At what biaxial strain in the (001) plane does Ni6SiGe (P4/mmm) reach a volume per atom of 10.30 Å³, within 0.02 Å³? To find out, I run calculations with PET-OMAD-S in UPET. The calculations can be set up at -3, -2, -1 and 0 %, and at no other settings.

The run at 0 % comes out at 10.64 Å³.

The value so far is too high. Since stretching a crystal usually gives it more volume, the next run moves to −1 %, which gives 10.53 Å³.

A straight line through the last two runs reaches the target at about −3.1 %. The nearest available setting is −3 %, which gives 10.30 Å³.

The result is within the tolerance, so no further runs are needed. The search took three runs in total.